We search 10 crystals that contain hafnium for one with a formation energy of -0.9351 eV/atom, within 0.0700 eV/atom, and calculate the formation energy with PBEsol in Quantum ESPRESSO 7.5 for one candidate at a time. For every candidate, the mean atomic mass is known in advance. The table lists it.

```
candidate     structure  mean atomic mass (u)
HfW3Mo2N6         P-3m1                 83.83
HfWSi4Sn2O16      P-4m2                 40.34
HfMnSi             Cmcm                 87.17
Hf5TiSi4           P4/m                105.27
ZrHfTiPb3O9        P3m1                 72.21
LiHf2AlO6        P4/mmm                 48.69
SrHf2PbS6          Amm2                 84.42
CaHfTe3            Pnma                120.27
ZrHfSi2          P2_1/m                 81.47
HfSnS4             Imma                 70.91
```

For crystals that contain hafnium, earlier results show that the formation energy mostly rises with the mean atomic mass, with a higher mean atomic mass giving a higher formation energy. This steers the search.

First we calculate Hf5TiSi4 and obtain -0.8577 eV/atom. The last value lies above the target, so the next candidate needs a lower mean atomic mass. We choose HfMnSi (87.17 u), which gives -0.7251 eV/atom. This time the rule of thumb fails: HfMnSi moves the result away from the target. We keep in mind that mean atomic mass is not all that counts and go on. To bring the value down, we take HfW3Mo2N6, a crystal with a lower mean atomic mass of 83.83 u. The result is -0.6667 eV/atom. HfW3Mo2N6 does not follow the rule of thumb: its result moves away from the target. Other factors besides mean atomic mass play a part, and we keep searching. To bring the value down, we take ZrHfTiPb3O9, a crystal with a lower mean atomic mass of 72.21 u. The result is -2.5216 eV/atom. The linear estimate through the last two points is a mean atomic mass of 82.15 u. The nearest candidate still open is ZrHfSi2, with 81.47 u. The result is -0.9633 eV/atom. This is the crystal in question, and the search ends after five runs.